**Searching among point defects in crystals that contain gold for a crystal with a prescribed defect formation energy**

Which of 13 point defects in crystals that contain gold has a defect formation energy of 1.323 eV, to within 0.200 eV? To answer this, the defect formation energy is calculated candidate by candidate with PBEsol, using VASP 6.6.1.

The following table lists the maximum shift of a host atom of each candidate, as known from earlier calculations.

| candidate | crystal structure | defect | max. shift of a host atom (Å) |
|---|---|---|---|
| Li2AgAuO2 | Fmmm | Au vacancy, cell of 35 atoms | 0.175 |
| Cs6CuAuO2 | P-6m2 | O vacancy, cell of 29 atoms | 0.375 |
| CuAu3 | Cu3Au type | Au vacancy, cell of 31 atoms | 0.086 |
| Au3Pd | Cu3Au type | B interstitial, cell of 33 atoms | 0.130 |
| LiLa4AuO8 | Cmmm | Au-on-La antisite (site 2 of 2), cell of 28 atoms | 0.386 |
| BeAuSb | Cmc2_1 | Be-on-Au antisite, cell of 24 atoms | 0.212 |
| SrAu2O4 | I4_1/a | Au interstitial, cell of 29 atoms | 0.751 |
| Au2S3I | R-3m | I vacancy, cell of 23 atoms | 0.037 |
| YAgAu4 | F-43m | Ag-on-Y antisite, cell of 24 atoms | 0.352 |
| Ag6AuPd | P4/mmm | Au-on-Pd antisite, cell of 32 atoms | 0.019 |
| NaLiAu2Ge2 | Imm2 | Na vacancy, cell of 23 atoms | 0.101 |
| AlGa7Au4 | Amm2 | Ga vacancy (site 2 of 5), cell of 23 atoms | 0.109 |
| AuBiTe4 | P2/m | Au vacancy, cell of 23 atoms | 0.341 |

In earlier results for point defects in crystals that contain gold, those with a larger maximum shift of a host atom have mostly shown a higher defect formation energy too, and the selection of candidates relies on this. We begin with the Au-on-La antisite in LiLa4AuO8, and the calculation gives 8.568 eV. Since the result lies above the target, we turn to a crystal with a smaller maximum shift of a host atom, namely the Au-on-Pd antisite in Ag6AuPd at 0.019 Å. It gives 0.076 eV. By a straight line through the last two results, the target lies near a maximum shift of a host atom of 0.073 Å. The Au vacancy in CuAu3 comes closest among the rest (0.086 Å) and gives 0.804 eV. The straight line through the last two results hits the target near 0.134 Å in maximum shift of a host atom. Of the crystals left, the B interstitial in Au3Pd is nearest, with 0.130 Å. It comes out at 0.340 eV. Contrary to the guiding rule, the B interstitial in Au3Pd moved the result away from the target, indicating that more than the maximum shift of a host atom is involved. We continue with the remaining candidates. To raise the value toward the target, a crystal with a larger maximum shift of a host atom is chosen next: the Be-on-Au antisite in BeAuSb, at 0.212 Å, which gives 1.317 eV. The crystal therefore matches the target within the tolerance and is the one the search was looking for.